**Finding the strain along [010] under uniaxial stress that gives HfTi3O8 (Pmmm) a desired mean nearest-neighbour distance**

We want to find the strain along [010] under uniaxial stress at which HfTi3O8 (Pmmm) has a mean nearest-neighbour distance of 1.9680 Å, to within 0.0006 Å, using PBEsol calculations in GPAW 26.7.0. Calculations are available only at the following settings: -0.8, 0, +0.8 and +1.6 %.

At 0 %, the first run gives 1.9665 Å. With the result too low, we can rely on a simple physical fact: stretching a crystal usually moves its atoms apart. The setting that this suggests next is +1.6 %, and it gives 1.9730 Å. With the target enclosed by the results at 0 % and +1.6 %, we choose +0.8 % between them and obtain 1.9697 Å. Between 0 % and +0.8 % the result passes through 1.9680 Å, but no available setting lies close enough to it. The best we can offer is 0 %, which gives 1.9665 Å. If the results change linearly between the two settings, the target would be met at about +0.38 %.